### In search of the right biaxial strain in the (10-10) plane: the density of CoNiC2O6 (R-3)

Using PBE in VASP 6.6.1, I looked for the biaxial strain in the (10-10) plane at which the density of CoNiC2O6 (R-3) equals 4.122 g/cm³ to within 0.009 g/cm³. The settings available to me were limited to -1.6, -0.8, 0, +0.8 and +1.6 %.

At +0.8 %, the result is 4.163 g/cm³. So far the value was too high. It is well established that stretching a crystal usually lowers its density, so the next setting to try was +1.6 %, and it gave 4.121 g/cm³. This falls within the tolerance, and I stopped there. If I interpolate between my runs, the value should be exactly 4.122 g/cm³ near +1.581 %.